Task: find the biaxial strain in the (0001) plane at which LiGa4Fe6 (R-3m) has a maximum atomic spin moment of 1.924 μB, within 0.005 μB. The runs use PBEsol in VASP. We can run the calculation at -4.5, -3, -1.5 and 0 % only.

We begin at 0 % and get 1.990 μB. The first value was too high, and it came from an end setting. Only one direction is open. The next run uses −1.5 % and gives 1.956 μB. From the last two runs, a straight line puts the target at about −2.9 %. The nearest setting is −3 %. There we get 1.921 μB. The result is close enough to 1.924 μB. The search ends after three runs.

The table below lists all runs in the order in which they were made.

| strain (%) | max. spin moment of an atom (μB) |
|---|---|
| 0 | 1.990 |
| −1.5 | 1.956 |
| −3 | 1.921 |